Setting the strain along [0001] under uniaxial stress to reach a target Poisson's ratio in GaBSbP (P3m1)

The aim was a Poisson's ratio of 0.2493 for GaBSbP (P3m1), within 0.0020, by varying the strain along [0001] under uniaxial stress. Calculations used PBEsol in Quantum ESPRESSO. Only -4.5, -3, -1.5 and 0 % are available as settings for the runs.

The first run, at 0 %, gives 0.2129. The first run, at one end of the range of settings, gave a value below the target. All remaining settings lay on one side of it. We therefore ran -3 % next, which gave 0.2356.

A straight line through the last two runs reaches the target at about -4.8 %. The nearest available setting is -4.5 %, which gives 0.2484. The result is close enough to 0.2493, so no further runs were needed.